Here we search for the share of Al replaced by Ga that gives Al2InN3 (Cm) a lattice parameter a of 12.102 Å, within 0.010 Å, using PET-OMAD-S in UPET 0.3.1. The choice is limited to 0, 25, 50, 75 and 100 %, the only settings at which runs can be made.

Start with 0 %: the result is 11.986 Å. The first result, taken at an end of the range, was too low. That leaves settings on one side only, so we go on with 25 %, which yields 12.055 Å. From the last two runs, a linear estimate puts the target at about 42 %. At 50 %, the nearest available setting, the result is 12.107 Å. This is within the tolerance, so the search stops here.